We look for a crystal with a mean nearest-neighbour distance of 2.17 Å, give or take 0.03 Å, among 11 crystals that contain gallium. The mean nearest-neighbour distance is computed for one candidate after another, with PET-MAD-S 1.6 in UPET 0.3.1.

The following table gives the known mean atomic mass of each candidate.

| candidate | mean atomic mass (u) |
|---|---|
| Mg4Ga2Ag2Se3S5 (P1) | 53.10 |
| GaIn4Sb3As2 (Imm2) | 104.41 |
| Al3GaSb3P (Cm) | 68.37 |
| GaSn11 (Cm) | 114.63 |
| Ga4In6SbAs3P6 (Pm) | 75.01 |
| GaIn3N4 (P3m1) | 58.78 |
| Al2GaB2P5 (R3m) | 30.02 |
| ScAl2GaN4 (Cm) | 28.08 |
| Ta2GaMo (Heusler) | 131.89 |
| Al5GaN6 (Amm2) | 24.06 |
| YGa2InN4 (P2/m) | 49.90 |

In earlier results for crystals that contain gallium, the ones whose mean atomic mass is higher mostly have a mean nearest-neighbour distance that is larger, so the mean atomic mass is a useful guide here. Our first calculation is for Al5GaN6 and gives 1.90 Å. Below the target. Mg4Ga2Ag2Se3S5 has a higher mean atomic mass, 53.10 u, and gives 2.38 Å. From a straight line through the last two results, the target lies at a mean atomic mass of about 40.40 u. The best match left is YGa2InN4, with 49.90 u, and it gives 2.18 Å. So this is the one, and no further candidates need checking.